# Finding the biaxial strain in the (100) plane at which La2AlCoO6 (P4/mmm) reaches a given volume per atom

I looked for the biaxial strain in the (100) plane at which the volume per atom of La2AlCoO6 (P4/mmm) comes to 10.972 Å³, within 0.020 Å³, using PBE in GPAW. The setup allows runs at -1, 0, +1 and +2 % and at no other settings.

Starting at 0 % gives 11.131 Å³.
The value so far is too high. Since stretching a crystal usually gives it more volume, the next run was −1 %, which gave 10.980 Å³.
The result is within the tolerance. The search is finished after two runs.